We seek the biaxial strain in the (001) plane at which Ba3ZrTi2O9 (Amm2) has an effective electron mass of 1.083 mₑ (tolerance 0.001 mₑ). The effective electron mass is calculated with r2SCAN, using the unnamed code. Calculations can only be run at the following settings: -1, 0, +1 and +2 %.

Run 1 at 0 %: 0.767 mₑ. Too low, but the direction cannot be judged from one point. A second run at -1 % gives 0.701 mₑ.

Wrong direction. The next run is on the other side, at +1 %, and gives 1.083 mₑ. That lies within the tolerance, and the search is complete after three runs.